Adjusting the pressure to reach a set minimum optical phonon frequency in Ti3AlN (Pm-3m)

We sought the pressure at which the minimum optical phonon frequency of Ti3AlN (Pm-3m) reaches 223.3 cm⁻¹ to within 0.8 cm⁻¹, using PET-MAD-S 1.6 calculations in UPET 0.3.1. Runs are available at 0, 1.5, 3 and 6 GPa and at no other settings.

An initial calculation at 0 GPa returned 219.9 cm⁻¹. An extreme setting was used for the first run, and its value fell short of the target. The remaining candidates therefore all lay to one side of it. Moving to 1.5 GPa gave 223.5 cm⁻¹.

The result is within the tolerance, and no further runs were needed. In total the search took two runs. Interpolating the results, a value of exactly 223.3 cm⁻¹ would be expected at approximately 1.42 GPa.